The goal is the biaxial strain in the (001) plane at which Mg3ZnO4 (Pm-3m) has a density of 4.436 g/cm³, to within 0.010 g/cm³. Each run uses rigid-ion Morse in LAMMPS. Calculations can be done for -1, 0, +1 and +2 % and for no other setting.

A first calculation at 0 % gives 4.462 g/cm³.

The value so far is too high. Since stretching a crystal usually lowers its density, the next setting is +1 %. It gives 4.405 g/cm³. Between 0 % and +1 % there is no further setting to try. Their results enclose 4.436 g/cm³ but lie outside the tolerance. 0 % comes closest, with 4.462 g/cm³. Interpolating gives roughly +0.5 %.